Which of 12 crystals that contain tungsten has a formation energy of -0.3545 eV/atom, within 0.0800 eV/atom? We calculated the formation energy with PBEsol in the unnamed code, one candidate at a time. The mean atomic mass of each candidate is known and given in the table.

```
candidate         mean atomic mass (u)
AlCo2W (P4/mmm)                     82
ZrWSi4 (F222)                       65
TiVWC (P6_3mc)                      74
TiWO4 (I-4m2)                       49
WMoC (Pmn2_1)                       97
CrW3O12 (Pmm2)                      50
AlWSe4 (Cmmm)                       88
HfTiWC2 (R3m)                       87
W3N (P6_322)                       141
TiCuRuW (P4mm)                      99
Fe4WTeO12 (Cmmm)                    40
WMoC (I-4m2)                        97
```

Earlier results for crystals that contain tungsten show that those with a higher mean atomic mass mostly have a higher formation energy. We used this to guide the choice.

1. The first candidate is CrW3O12. Its formation energy is -2.0086 eV/atom.
2. The value is too low. The next candidate, TiCuRuW, has a higher mean atomic mass of 99 u and gives -0.0900 eV/atom.
3. A straight line through the last two results points to a mean atomic mass near 92 u. The nearest candidate left is AlWSe4 (88 u), and it gives -0.3009 eV/atom.

Its value matches -0.3545 eV/atom within the tolerance, so this crystal is the one we looked for.